# Picking one of the crystals of space group P3m1 by its maximum zone-centre phonon frequency without LO shift

We search 11 crystals of space group P3m1 for a maximum zone-centre phonon frequency without LO shift of 740.2 cm⁻¹. The tolerance is 20.0 cm⁻¹. Candidates are calculated one at a time with PBE+D3 in CP2K. Earlier calculations give the volume per atom of each candidate. The table lists these values.

<table>
<tr><th>candidate</th><th>volume per atom (Å³)</th></tr>
<tr><td>ZnGeN2</td><td>11.941</td></tr>
<tr><td>In2SbAs</td><td>32.532</td></tr>
<tr><td>Ag2PbAsI</td><td>27.921</td></tr>
<tr><td>In3AsP2</td><td>27.123</td></tr>
<tr><td>CaGaSiH</td><td>16.863</td></tr>
<tr><td>Al3AsP2</td><td>21.414</td></tr>
<tr><td>CuBiO2</td><td>16.967</td></tr>
<tr><td>AlTlAsP</td><td>25.393</td></tr>
<tr><td>GaAlP2</td><td>20.633</td></tr>
<tr><td>LuBiO3</td><td>14.411</td></tr>
<tr><td>AlIn2AsN2</td><td>17.457</td></tr>
</table>

We know something from earlier results. In crystals of space group P3m1, the maximum zone-centre phonon frequency without LO shift is mostly lower when the volume per atom is larger. The search uses this.

We calculate In3AsP2 first. Its maximum zone-centre phonon frequency without LO shift is 318.8 cm⁻¹. We are below the target. We pick a crystal with a smaller volume per atom. That is CuBiO2, with 16.967 Å³, and it gives 383.5 cm⁻¹. The last result is too low. So the next candidate has a smaller volume per atom: LuBiO3, at 14.411 Å³. It gives 470.3 cm⁻¹. The result is too low. ZnGeN2 has a smaller volume per atom, namely 11.941 Å³. It comes out at 727.9 cm⁻¹. The target was 740.2 cm⁻¹. This crystal meets it, so the search stops here.